We looked for the pressure at which the mean nearest-neighbour distance of MgCd2S3 (P6_3mc) comes to 2.46 Å, allowing a tolerance of 0.01 Å. Each run used SevenNet-l3i5 in SevenNet 0.13.0. Calculations are available only at the following settings: 0, 1.5, 3, 4.5 and 6 GPa.

The search begins at 6 GPa, which gives 2.44 Å.

The value so far is too low. Since pressure usually brings the atoms closer together, the next setting to try is 4.5 GPa, which gives 2.46 Å. That meets the target within the tolerance, which ends the search after two runs.